Among 13 crystals of space group Pc, we search for a mean nearest-neighbour distance of 2.84 Å, with a tolerance of 0.03 Å. The mean nearest-neighbour distance is calculated for one candidate after another, with PBE in the unnamed plane-wave code.

Below is the known mean atomic mass for each candidate.

| candidate | mean atomic mass (u) |
|---|---|
| Al2In2BiSbP2 | 85 |
| TaNbN2 | 75 |
| Nb2AsP | 73 |
| MnFeCoNi2 | 57 |
| HfZn2SnN4 | 60 |
| Zn2GeSnN4 | 47 |
| AlGaGeO5 | 31 |
| AlGaSiO5 | 26 |
| ZrHfO4 | 56 |
| Hf5Ti5Nb2 | 110 |
| TiVO4 | 27 |
| ZrTiO4 | 34 |
| TaBiP4O10 | 42 |

Among crystals of space group Pc, a higher mean atomic mass mostly goes with a larger mean nearest-neighbour distance. This is known from earlier results. It guided my choice.

The first candidate is TaNbN2. Its mean nearest-neighbour distance comes out as 2.22 Å.

This is too low. So we pick a crystal with a higher mean atomic mass: Hf5Ti5Nb2, with 110 u. It gives 2.83 Å.

This is within the tolerance of the target. So this is the crystal we were looking for.